## Finding the crystal among crystals that contain sodium with the wanted density

This search goes through 10 crystals that contain sodium looking for a density of 2.4 g/cm³, within 0.1 g/cm³. We run PBE in VASP 6.6.1 on one candidate at a time. The mean atomic mass is already known for every candidate and is listed below.

| candidate | mean atomic mass (u) |
|---|---|
| NaLa (WC type) | 81.0 |
| Na4HF3 (Pmmm) | 18.7 |
| NaInCd (P-6m2) | 83.4 |
| Na4Pd (Pm-3m) | 39.7 |
| Na2Sr (I4/mmm) | 44.5 |
| NaSr2 (P6/mmm) | 66.1 |
| Na4TeC (P4/mmm) | 38.6 |
| NaAs3H4 (R-3m) | 31.5 |
| Na3H (Pmmm) | 17.5 |
| NaRhTe (P-6m2) | 84.5 |

Earlier results for crystals that contain sodium show that those with a higher mean atomic mass mostly have a higher density. We use this to guide the choice. The search opens with NaAs3H4. Its density is 3.7 g/cm³. That is too high, so we moved to a crystal with a lower mean atomic mass: Na3H, at 17.5 u. It gives 1.0 g/cm³. From the last two points, a straight line suggests a mean atomic mass of about 24.8 u. We picked Na4HF3, the closest remaining candidate at 18.7 u, and got 2.4 g/cm³. So this is the crystal we were looking for, and the search ends after three runs.